At which share of Ge replaced by As does the lattice parameter a of Si2Ge3Pb (Imm2) come to 4.0745 Å, within 0.0009 Å? I tried to answer this with PET-MAD-S 1.6 calculations in UPET 0.3.1. Only the following settings could be computed: 0, 3.7, 6.67 and 16.67 %.

The first calculation, at 0 %, comes out at 4.0730 Å.

Because I had started at an extreme setting and fallen short, there was only one direction left to go. I moved to 6.67 % and obtained 4.0804 Å.

The target falls somewhere between 0 % and 6.67 %. At 3.7 %, between the two, I get 4.0773 Å.

Neither 0 % nor 3.7 % comes close enough, even though these neighbouring settings bracket the target of 4.0745 Å. Of the two, 0 % gets nearer, with 4.0730 Å. Drawing a straight line between their results, I estimate the target would be reached at about 1.3 %.